For FeCoNi (Imm2), the strain along [010] under uniaxial stress giving a transverse strain of 0.178 % within 0.040 % is located with PET-OMat-S calculations in UPET 0.3.1. Runs are restricted to -1, -0.5, +0.5 and +1 %, and no other settings can be used.

The first run, at +1 %, gives -0.409 %. It is known that a crystal that is stretched in one direction usually shrinks across it. With the current value too low, -0.5 % was therefore chosen next, and 0.206 % was obtained. The target of 0.178 % is thus met within the tolerance, and the search is concluded after two runs. Interpolation between the runs places exactly 0.178 % at about -0.432 %.